### Search over share of Se replaced by S for a target density in InSe (rock salt)

Calculations with PBEsol in the unnamed plane-wave code were used to determine at which share of Se replaced by S the density of InSe (rock salt) comes to 5.866 g/cm³, within 0.050 g/cm³. Runs are available at 0, 25, 50, 75 and 100 % and at no other settings, which means the setting in question can only be one of these.

The search begins at 25 %, where the result is 6.318 g/cm³. As the result is too high and the direction of change is not yet known, the next run is placed at 75 %, which yields 5.836 g/cm³. This satisfies the tolerance, and the search is complete.